We look for the thickness of a film with (110) faces at which HgS (zinc blende) has a band gap of 0.636 eV, within 0.030 eV. The runs use WC in SIESTA. Before these calculations, the structures were relaxed with PBEsol. Admissible settings: 6.3, 8.4, 10.4 and 12.5 Å. No intermediate values can be computed.

A first calculation at 6.3 Å returns 1.225 eV.
The first run, made at the end of the available range, gave too high a value. This leaves the settings on one side only. Of these, 8.4 Å is next, and it yields 1.004 eV.
Not yet far enough. Continuing to 10.4 Å yields 0.774 eV.
The value moved toward the target but did not reach it. Going further, to 12.5 Å, gives 0.642 eV.
The result lies within the tolerance, and the search stops here, after four runs.